### The density of TaWMo2Se8 (Cm) as a function of strain along [010] under uniaxial stress

Calculations with r2SCAN+rVV10 in VASP 6.6.1 were used to determine the strain along [010] under uniaxial stress for which TaWMo2Se8 (Cm) reaches a density of 7.71 g/cm³, within 0.01 g/cm³. Calculations are available only at 0, +0.75, +1.5 and +2.25 %, so the answer is limited to these settings.

Starting at 0 %, we obtain 7.81 g/cm³. Given that stretching a crystal usually lowers its density, a value that is too high points toward +0.75 %, and the run there gave 7.77 g/cm³. Since the value moved toward the target without reaching it, we went on to +1.5 %, which yields 7.74 g/cm³. By a linear estimate from the last two results the target lies near +2.25 %, so the next run was at +2.25 %, the closest available, giving 7.71 g/cm³. This lies within the tolerance around the target of 7.71 g/cm³, so the search ends after four runs.